## The density of CuSnO2 (Imma) as a function of biaxial strain in the (100) plane

The question addressed is which biaxial strain in the (100) plane brings the density of CuSnO2 (Imma) to 5.15 g/cm³, within 0.01 g/cm³. Answers are obtained from PBEsol calculations carried out in VASP 6.6.1. Within this study, a crystal can be evaluated at -1, 0, +1 and +2 % only.

Starting at 0 %, one obtains 5.33 g/cm³. So far the value is too high. It is known that stretching a crystal usually lowers its density. The search therefore moves to +2 %, and the result is 5.15 g/cm³. This is within the tolerance around the target, and no further runs are needed. The search required two runs in total.